HfTi3O8 (Immm): effective hole mass against strain along [100] under uniaxial stress

Search for the strain along [100] under uniaxial stress that brings the effective hole mass of HfTi3O8 (Immm) to 2.44 mₑ, within 0.03 mₑ, using PBEsol calculations in the unnamed code. The available settings are -0.8, 0, +0.8 and +1.6 %. No runs are possible between or beyond them.

Starting at +0.8 % gives 2.25 mₑ. Since the value is too low and one run cannot show the trend, a run at +1.6 % follows. It gives 2.10 mₑ. From a linear estimate the target lies at about -0.21 %. The run at 0 %, as near as is available, gives 2.46 mₑ. That meets the target of 2.44 mₑ within tolerance. No further runs needed.